**How to find the share of As replaced by P that gives ZnAlAsS (R3m) a wanted lattice parameter a**

We want to find the share of As replaced by P at which ZnAlAsS (R3m) has a lattice parameter a of 6.887 Å, allowing 0.008 Å either way. Each run is a calculation with PET-OMat-S in UPET. Runs are available at 0, 33.3, 66.7 and 100 % and at no other settings.

Starting at 33.3 %, the calculation returns 6.825 Å. This falls short of the target. To find out which way to move, we make a second run at 0 %, which gives 6.883 Å. This lies within the tolerance, so we are done.